## Setting the in-plane stress of TaNbN (Cm) by biaxial strain in the (001) plane

The target is an in-plane stress of -5.754 GPa for TaNbN (Cm), within 0.500 GPa. I varied the biaxial strain in the (001) plane and calculated each setting with PET-OMAD-S in UPET. I can only run it at -1.5, -0.75, +0.75 and +1.5 %.

I started at +0.75 %. That gives 2.556 GPa. The current value is too high. The relevant fact here is that more stretching needs more tensile stress. Following it, the next setting is -1.5 %. That run gives -5.646 GPa. So the answer is -1.5 %, where the result is -5.646 GPa. The search took two runs.